## Candidates from crystals that contain tellurium for a required effective electron mass

The task is to pick out, from 10 crystals that contain tellurium, a crystal whose effective electron mass is 0.45 mₑ within 0.02 mₑ. Candidates are run one after another with PBE+D3(BJ) in VASP.

From previous calculations, the minimum direct gap of each candidate is as follows.

| candidate | minimum direct gap (eV) |
|---|---|
| Mo2TeSe2S (P2_1/m) | 1.19 |
| BiSbTeSe2 (R-3m) | 0.31 |
| SnTeSeO8 (P3m1) | 1.08 |
| Bi3SbTe3S3 (Pm) | 0.36 |
| W2TeS3 (Imm2) | 0.77 |
| HgPbTeSe (P6_3mc) | 0.63 |
| Zn4TeSe2S (P3m1) | 0.40 |
| BeCdHgTe3 (P3m1) | 0.48 |
| Mo2TeS3 (P3m1) | 0.98 |
| YTeCl (P6_3mc) | 2.02 |

Past results for crystals that contain tellurium: where the minimum direct gap is larger, the effective electron mass is mostly larger too. Choosing candidates on that basis. For YTeCl, taken first, the calculated effective electron mass is 0.57 mₑ. Too high, so next a crystal with a smaller minimum direct gap: Mo2TeSe2S (minimum direct gap 1.19 eV), which gives 0.61 mₑ. The result for Mo2TeSe2S runs counter to the rule and away from the target, which shows the minimum direct gap is not all that matters. The search goes on. Since the last result is too high, tried W2TeS3 (a smaller minimum direct gap, 0.77 eV) and got 0.44 mₑ. This crystal meets the target of 0.45 mₑ. Search ended after three runs.